Which pressure gives Nb3Sn (Pm-3n) a lattice parameter a of 5.22 Å? We accept any result within 0.01 Å. To find out, we run PBEsol calculations in VASP. Only the following settings can be chosen for a run: 0, 3, 6 and 9 GPa.

Let us start with 0 GPa. The result is 5.26 Å. The current value is too high. Here the physics helps, since pressure usually shortens the lattice parameters. The next setting is therefore 3 GPa. It gives 5.23 Å. This value lies within the tolerance. The search ends after two runs.